**Which biaxial strain in the (0001) plane gives the wanted volume per atom for MgSO (R3m)**

The task is to find the biaxial strain in the (0001) plane at which the volume per atom of MgSO (R3m) reaches 14.41 Å³, within 0.02 Å³. Calculations with CHGNet 0.3.0 in the chgnet package answer it. Settings are fixed in advance. They are -0.8, 0, +0.8 and +1.6 %, and runs are possible at these only.

First run: at 0 %, the value is 14.29 Å³. So far the result is too low. Since stretching a crystal usually gives it more volume, the search moves to +0.8 %. That run gives 14.42 Å³. That is close enough to 14.41 Å³. No further runs are needed. Interpolation between the runs puts exactly 14.41 Å³ at about +0.738 %.